**Selection of a crystal from crystals of space group R-3m by its density of states near the Fermi level**

Among 10 crystals of space group R-3m, a crystal with a density of states near the Fermi level of 0.527 states/eV per atom, within 0.010 states/eV per atom, is sought. Calculations with rVV10 in the unnamed code are carried out for one candidate after another.

For each candidate, the mean nearest-neighbour distance had already been calculated. These values are collected in the table below.

| candidate | mean nearest-neighbour distance (Å) |
|---|---|
| Sb2P2S3 | 2.6709 |
| In2Te3 | 3.0107 |
| Sn2C3 | 1.9112 |
| Ge2Pb3 | 3.2269 |
| PbS2 | 2.7974 |
| Ge2C3 | 1.7902 |
| Si2C3 | 1.7515 |
| Zr2AlRh4Pb | 2.6798 |
| Zr2AlRh4Sb | 2.6807 |
| Ga2GeTe4 | 2.8538 |

The choice was guided by earlier results for crystals of space group R-3m, in which the density of states near the Fermi level is mostly higher where the mean nearest-neighbour distance is larger.

Sb2P2S3 is calculated first. A density of states near the Fermi level of 0.258 states/eV per atom is obtained. Since the value is too low, a candidate with a larger mean nearest-neighbour distance is chosen. In2Te3 (3.0107 Å) gives 0.311 states/eV per atom. A crystal with a larger mean nearest-neighbour distance is required, as the last value is too low. Ge2Pb3, whose mean nearest-neighbour distance is 3.2269 Å, yields 0.526 states/eV per atom. The target of 0.527 states/eV per atom is matched within the tolerance by this crystal, and the search was closed after three runs.